The search covers 10 crystals with the wurtzite structure, with the goal of a minimum direct gap of 2.80 eV within 0.10 eV. One candidate at a time is calculated with rSCAN, run in GPAW 26.7.0. Before these calculations, all structures were relaxed with PBEsol. The mean atomic mass is already known for each candidate and is listed in the following table.

| candidate | mean atomic mass (u) |
|---|---|
| BeS | 21 |
| ZnO | 41 |
| AlP | 29 |
| MgTe | 76 |
| ZnSe | 72 |
| BeSe | 44 |
| ZnS | 49 |
| BeO | 13 |
| ZnTe | 96 |
| BeTe | 68 |

Earlier results for crystals with the wurtzite structure show that those with a higher mean atomic mass mostly have a smaller minimum direct gap. This trend guides the choice of the next candidate.

1. For BeS, the first candidate, the result is 5.63 eV.
2. Since the last result is too high, ZnS is chosen next for its higher mean atomic mass of 49 u. The calculation gives 2.84 eV.

That value is close enough to the target of 2.80 eV, so this crystal is the one sought.